### Searching crystals that contain selenium for a given density of states near the Fermi level

Aim: among 8 crystals that contain selenium, find one with a density of states near the Fermi level of 0.30 states/eV per atom, within 0.01 states/eV per atom. Candidates are calculated one by one with HISS in the unnamed code.

The table lists the mean atomic mass of each candidate, which is already known.

| candidate | structure | mean atomic mass (u) |
|---|---|---|
| Zr5Se4 | I4/m | 85.8 |
| Ba2SrRuSe6 | R-3 | 93.7 |
| InAuSe2 | R-3m | 117.4 |
| NiTeSe | P3m1 | 88.4 |
| PdTeSe | P3m1 | 104.3 |
| NbSe | NiAs type | 85.9 |
| Hf5Se4 | I4/m | 134.3 |
| Ta2Se5 | Cmmm | 108.1 |

Earlier results for crystals that contain selenium show that those with a higher mean atomic mass mostly have a lower density of states near the Fermi level. This guides the choice here, though the rule is drawn from crystals that contain selenium only.

Starting with PdTeSe, the result is 0.28 states/eV per atom. Too low. The next candidate should have a lower mean atomic mass, so NiTeSe (88.4 u) is tried. It gives 0.30 states/eV per atom. The crystal matches the target of 0.30 states/eV per atom, so no further crystals need checking.